# Finding a prescribed elastic constant C44 within crystals that contain ruthenium

Which of 10 crystals that contain ruthenium has an elastic constant C44 of 86.0 GPa, to within 4.0 GPa? To answer this, the elastic constant C44 is calculated for one candidate at a time, with PBEsol in VASP.

The following table shows the volume per atom of the candidates, as found in earlier calculations.

| candidate | volume per atom (Å³) |
|---|---|
| LaRu2As2 (I4/mmm) | 18.28 |
| TiTa3Ru2 (P4/mmm) | 15.85 |
| Al4CoRh2Ru (P4mm) | 12.70 |
| HfAl2Ru (F-43m) | 15.45 |
| Zn2RhRu (Heusler) | 13.24 |
| TiPtRuSi2 (I-4m2) | 14.93 |
| AlRu (NiAs type) | 13.75 |
| TiNbRu6 (P4/mmm) | 14.02 |
| LaRuC (P4/nmm) | 18.80 |
| AlCu2Ru (F-43m) | 12.47 |

For crystals that contain ruthenium, previous results indicate that the elastic constant C44 is mostly lower where the volume per atom is larger. The search makes use of this when choosing the next crystal.

First, Zn2RhRu is calculated, giving 128.6 GPa. That is too high, so the next candidate is a crystal with a larger volume per atom: HfAl2Ru, whose volume per atom is 15.45 Å³. It gives 103.3 GPa. The result is above the target. We therefore move to a larger volume per atom and take TiTa3Ru2 (15.85 Å³), which gives 97.9 GPa. As the result lies above the target, the next choice is LaRu2As2, with a larger volume per atom of 18.28 Å³. It gives 64.0 GPa. This brings the search to a close after four runs. The target was 86.0 GPa, and the results indicate that the wanted crystal should have a volume per atom between 15.85 Å³ and 18.28 Å³. Since no untried candidate lies between these values, nothing further is computed. The best approach came from TiTa3Ru2, at 97.9 GPa.